Searching among crystals of space group P4mm that contain oxygen for a given band gap

The search concerns 14 crystals of space group P4mm that contain oxygen, and the goal is a band gap of 3.34 eV, within 0.07 eV. With LDA in GPAW, the candidates are calculated one at a time. Earlier calculations give the formation energy of each candidate, as listed in the following table.

| candidate | formation energy (eV/atom) |
|---|---|
| MgGeO3 | −2.181 |
| Sr2HfTiO6 | −3.597 |
| ZrSnPb2O6 | −2.264 |
| Sr2ZrTiO6 | −3.581 |
| MgHfO3 | −3.144 |
| BaCaHf2O6 | −3.644 |
| BaSrHfSnO6 | −3.146 |
| MgSnO3 | −2.054 |
| ZrHfPb2O6 | −2.812 |
| BaTiO3 | −3.481 |
| NaTi2BiO6 | −2.730 |
| Sr2TiSnO6 | −3.051 |
| SrTiO3 | −3.536 |
| ZrTi2Pb3O9 | −2.673 |

Previous results for crystals of space group P4mm that contain oxygen indicate that a higher formation energy mostly comes with a smaller band gap. Candidates are chosen with this in mind.

Calculated first, BaTiO3 has a band gap of 1.80 eV. With the last value too low, BaCaHf2O6 is taken next, as its formation energy (−3.644 eV/atom) is lower. The calculation yields 3.37 eV. This crystal is the one sought, and the search ends after two runs.